Among 10 crystals of space group C2/m, the workflow seeks one with a band gap within 0.200 eV of 4.613 eV, calculating the band gap with GLLB-SC in GPAW 26.7.0 for one candidate at a time. Before these calculations, each structure was relaxed with r2SCAN.

Known mean atomic mass for all candidates:

```json
[
  {"candidate": "Si3Ge", "mean atomic mass (u)": 39.2},
  {"candidate": "HfCdO3", "mean atomic mass (u)": 67.8},
  {"candidate": "Si3GeO8", "mean atomic mass (u)": 23.7},
  {"candidate": "Mg5ZnS6", "mean atomic mass (u)": 31.6},
  {"candidate": "CdPb3Te4", "mean atomic mass (u)": 155.6},
  {"candidate": "Mg4HfSiO8", "mean atomic mass (u)": 30.8},
  {"candidate": "Mg6CdHgF16", "mean atomic mass (u)": 31.8},
  {"candidate": "MgZnSiO4", "mean atomic mass (u)": 26.0},
  {"candidate": "ZrSi2GeO8", "mean atomic mass (u)": 29.0},
  {"candidate": "CdPb3Se4", "mean atomic mass (u)": 131.2}
]
```

Within crystals of space group C2/m, candidates with a higher mean atomic mass have mostly shown a smaller band gap in earlier results, which directs the selection.

Run 1: Mg6CdHgF16, giving 6.339 eV. Since the value is too high, the next candidate is HfCdO3, whose mean atomic mass is higher (67.8 u). Result: 4.747 eV. With this crystal the target 4.613 eV is met, and the search ends after two runs.